Among 10 crystals that contain zirconium, one with a formation energy of -1.40 eV/atom, within 0.10 eV/atom, is wanted. Calculations with PBEsol in VASP treat one candidate at a time. The candidates and their known mean atomic masses appear in the table.

| candidate | structure | mean atomic mass (u) |
|---|---|---|
| ZrW3O8 | P1 | 64.2 |
| ZrInFeCo | F-43m | 80.2 |
| ZrVTe3S5 | P1 | 68.5 |
| Zr2NbCN2 | Immm | 52.6 |
| ZrWC | P3m1 | 95.7 |
| ZrHfGe2Se8 | C222 | 87.2 |
| BaSrZrTiO6 | F-43m | 46.0 |
| ZrHfTi2VN5 | Imm2 | 48.6 |
| CaSc2ZrO6 | P2_1/c | 31.7 |
| ZrHf3NbC3N2 | Imm2 | 78.4 |

The choice is guided by a trend seen in earlier results for crystals that contain zirconium. In these, the formation energy is mostly higher where the mean atomic mass is higher.

A first calculation for ZrHfTi2VN5 gives a formation energy of -1.75 eV/atom.

This is too low, so a crystal with a higher mean atomic mass comes next. It is Zr2NbCN2, with a mean atomic mass of 52.6 u, and it gives -1.46 eV/atom.

With this result the target is met within the tolerance. This crystal is the answer, and the search took two runs.